## Searching films that contain boron for a chosen ionisation energy

Here are 14 films that contain boron. We want one whose ionisation energy comes to 6.53 eV, within 0.08 eV. Candidates are calculated one after another with PBE in the unnamed plane-wave code.

Previous work has computed the band gap for each candidate. The table collects these values.

| candidate | crystal structure | film | band gap (eV) |
|---|---|---|---|
| RbBH4(001) | F-43m | 7.0 Å | 5.58 |
| InBPN(11-20) | P3m1 | 6.8 Å | 0.48 |
| AlGaInBSb4(010) | Cm | 10.7 Å | 0.58 |
| GaInBAs3(11-20) | P3m1 | 3.9 Å | 1.54 |
| AlBAs2(11-20) | R3m | 13.0 Å | 0.24 |
| AlGaBAs3(11-20) | P3m1 | 3.8 Å | 1.61 |
| B7As2P5(110) | – | 11 Å, As at the surface | 0.33 |
| InB3Sb2P2(11-20) | R3m | 3.7 Å | 0.95 |
| LaB5C(110) | P4mm | 5.9 Å | 0.27 |
| BN(11-20) | wurtzite | 5.1 Å | 3.93 |
| ScAlB2N4(010) | – | 10 Å, Sc at the surface | 1.41 |
| B7P5N2(110) | – | 11 Å, N at the surface | 0.39 |
| BP(110) | zinc blende | 9.6 Å | 0.50 |
| InBP2(11-20) | P3m1 | 7.3 Å | 0.60 |

For films that contain boron, the band gap and the ionisation energy tend to rise together. Earlier results show that a larger band gap mostly means a higher ionisation energy. The search follows that hint.

We start with InBP2(11-20). The calculation gives 4.84 eV. The result is too low. The next pick is BN(11-20), with a larger band gap of 3.93 eV. It returns 6.56 eV. The result falls within the tolerance. This is the crystal the search set out to find.